Setting the mean nearest-neighbour distance of Ag (fcc) through adjustment of the share of Ag replaced by Co

The question addressed here is which share of Ag replaced by Co gives Ag (fcc) a mean nearest-neighbour distance of 2.6299 Å, to within 0.0200 Å. Runs are carried out with PBEsol in GPAW. Only the settings 0, 25, 50, 75 and 100 % are available for these runs.

A first calculation at 25 % returns 2.7861 Å.

This is above the target, and a single run does not show which way to move, so a second run is made at 0 %. It gives 2.8672 Å.

A straight line through the last two runs reaches the target at about 73 %. The nearest available setting is 75 %, which gives 2.5738 Å.

Fitting a straight line to the last two results puts the target at roughly 61 %. The closest setting that can be used is 50 %, and it gives 2.6414 Å.

The result is within tolerance, which concludes the search.